Calculations with PBEsol in VASP are used to find, among 11 crystals that contain germanium, one whose maximum zone-centre phonon frequency without LO shift is 363.41 cm⁻¹ within 20.00 cm⁻¹. Candidates are taken one at a time.

Known values of mean atomic mass for the candidates are as follows.

```
candidate	mean atomic mass (u)
Fe3Ge (Cu3Au type)	60
TiPtGe (half-Heusler)	105
VSiGe (P4/nmm)	51
SiGeSn2O8 (P2/m)	39
HfTiGe2O6 (Amm2)	47
GeO2 (fluorite)	35
Pd6Si2Ge (P-62m)	85
SiGe (Pmma)	50
Ni3Ge (Cu3Au type)	62
Si7Ge (R3m)	34
PtGe (NiAs type)	134
```

Among crystals that contain germanium, a higher mean atomic mass has mostly gone with a lower maximum zone-centre phonon frequency without LO shift in earlier results, and the choice of candidates is guided by this.

Beginning with Fe3Ge, the result is 287.01 cm⁻¹. Too low, so the search moves to a lower mean atomic mass. SiGe, at 50 u, yields 479.86 cm⁻¹. A linear estimate based on the last two results puts the required mean atomic mass at about 56 u. The nearest candidate left is VSiGe, with 51 u, and the calculation gives 375.88 cm⁻¹. The search therefore ends here, after three runs, with this crystal as the answer.